Among 13 films with (11-20) faces that contain selenium, the aim was to find one whose electron affinity is 3.37 eV, give or take 0.03 eV. Each candidate was calculated in turn with HSE06, using VASP 6.6.1. The structures had already been relaxed with r2SCAN before any of these calculations. The candidates' band gaps, from calculations done earlier, are set out in this table:

| candidate | crystal structure | film | band gap (eV) |
|---|---|---|---|
| CdPbTeSe(11-20) | R3m | 6.4 Å | 2.30 |
| Cd4Te2SeS(11-20) | R3m | 6.6 Å | 2.31 |
| InAgSe2(11-20) | R-3m | 3.9 Å | 3.30 |
| Sn2Pb3Se4S(11-20) | R3m | 6.4 Å | 0.91 |
| In4CdP4Se(11-20) | R3m | 4.2 Å | 2.51 |
| ZnCd4Te4Se(11-20) | R3m | 4.5 Å | 2.78 |
| Be4CdSe2S3(11-20) | R3m | 5.4 Å | 3.40 |
| Zn2TeSe(11-20) | R3m | 8.3 Å | 2.68 |
| BeCdHgSe3(11-20) | P3m1 | 6.1 Å | 2.32 |
| Zn2BeSe2S(11-20) | P3m1 | 5.7 Å | 3.07 |
| Sn3TeSeS(11-20) | P3m1 | 6.4 Å | 0.79 |
| ZnHgSe2(11-20) | R3m | 6.2 Å | 2.04 |
| HgSe(11-20) | wurtzite | 8.9 Å | 1.54 |

Earlier results for films with (11-20) faces that contain selenium show that those with a larger band gap mostly have a smaller electron affinity, and I used that to guide the choice.

The search began with ZnCd4Te4Se(11-20), giving 3.19 eV. The value falls short, which calls for a smaller band gap. BeCdHgSe3(11-20), with 2.32 eV, gave 3.93 eV. A linear estimate based on the last two runs points to a band gap of about 2.67 eV, so I took Zn2TeSe(11-20), whose band gap of 2.68 eV is the nearest remaining. It gave 3.29 eV. A linear estimate from the last two points suggests a band gap of roughly 2.64 eV. The closest remaining candidate is In4CdP4Se(11-20) at 2.51 eV, which gave 3.35 eV. This crystal fits the target, so no further candidates needed checking.